## Screening of crystals of four elements for band gap

Which of 12 crystals of four elements has a band gap of 1.584 eV, within 0.100 eV? The band gap is calculated for one candidate at a time with SCAN in VASP. Structural relaxation preceded the calculations and was done with PBEsol. The table lists the known mean atomic mass of every candidate.

| candidate | structure | mean atomic mass (u) |
|---|---|---|
| Li4ScNbN4 | P2/m | 22.16 |
| ZrHfPb2O6 | Pmm2 | 78.01 |
| AlGa3AsP3 | R3m | 50.50 |
| LaYAl2O6 | I-42m | 37.78 |
| Mn3In2Re3C2 | P-4m2 | 97.71 |
| GaAgHg2S4 | Pmn2_1 | 88.38 |
| HfTi2TaSi4 | Pmmm | 70.94 |
| SiGe2SnO8 | Cmmm | 35.00 |
| Co2PdPtSi4 | Pm | 66.46 |
| SnPbTeSe | P4/mmm | 133.12 |
| CaTa2SnO7 | Imma | 57.52 |
| InB2PN2 | Cm | 32.57 |

Earlier results for crystals of four elements show that those with a higher mean atomic mass mostly have a smaller band gap, which guides the choice of candidates.

The first calculation, of CaTa2SnO7, yields 1.166 eV. Since the value is too low, AlGa3AsP3 follows, with its lower mean atomic mass of 50.50 u. The result is 1.556 eV. This meets the target of 1.584 eV within the tolerance, so the crystal is the one looked for.